**Choosing the biaxial strain in the (010) plane that gives LiAgP2S6 (C2) its target volume per atom**

Which biaxial strain in the (010) plane gives LiAgP2S6 (C2) a volume per atom of 20.01 Å³, within 0.01 Å³? Runs with PBEsol in GPAW 26.7.0 settle this. Restrict the search to -1.5, -1, -0.5 and 0 %, since these are the only settings at which runs can be carried out.

Run 1 at -1.5 %: 19.93 Å³. So far the result is too low, and stretching a crystal usually gives it more volume. This points to -1 %, where we obtain 20.01 Å³. The result agrees with the target of 20.01 Å³ within the tolerance, so no further runs are needed.